### Reaching a target band gap in ZnS (zinc blende) by adjusting the biaxial strain in the (001) plane

For ZnS (zinc blende), the aim is a band gap of 2.526 eV, within 0.003 eV. The biaxial strain in the (001) plane is varied, and each setting is calculated with r2SCAN in Quantum ESPRESSO. Before these calculations, all structures had been relaxed with PBE. No settings other than -2.4, -1.2, 0, +1.2 and +2.4 % can be run.

The first setting tried is 0 %. It gives 2.515 eV.
The value so far falls short of the target. To find the direction, a second run is made at +1.2 %, which gives 2.412 eV.
The last step went the wrong way. The next run is therefore at -1.2 %, on the other side. It gives 2.527 eV.
This meets the target of 2.526 eV within the tolerance. Three runs were needed in total.
Between the runs, the value would equal 2.526 eV at roughly -1.10 %.